# Screening crystals that contain indium for a chosen value of the volume per atom

Among 12 crystals that contain indium, the aim is to find one with a volume per atom of 19.811 Å³, within 0.600 Å³, calculating one candidate at a time with PET-OMAD-S in UPET.

Already known for all candidates, the mean atomic mass is collected in the table below.

```
candidate	structure	mean atomic mass (u)
LaInGe	P6_3/mmc	109
CaInAs	R3m	77
In2BiSb	P2_1/m	140
AlIn3Sb2As2	Pm	96
Al2In3As4N	R3m	71
In2CuAsSe2	I-4m2	88
Sc4AlInBN7	Cm	31
InB2P3	I-4m2	38
AlIn5B2P8	Pm	54
In4BP5	Cm	62
AlGaInN3	P3m1	42
NaInTeSe	C2/m	86
```

Among crystals that contain indium, a higher mean atomic mass has mostly gone with a larger volume per atom in earlier results, and the choice of candidates follows this. A first calculation for In4BP5 yields 21.984 Å³. To bring the value down, the next candidate is AlIn5B2P8, whose mean atomic mass is lower at 54 u. The result is 20.765 Å³. The last two results, joined by a straight line, point to a mean atomic mass of about 48 u. With 42 u, AlGaInN3 comes closest of the remaining candidates. Its result is 12.399 Å³. After three runs, the search ends without a match. Going by the results so far and the rule that guided the search, the wanted crystal should have a mean atomic mass between 42 u and 54 u, yet none of the untried candidates falls in that range. The closest result was that of AlIn5B2P8, with 20.765 Å³.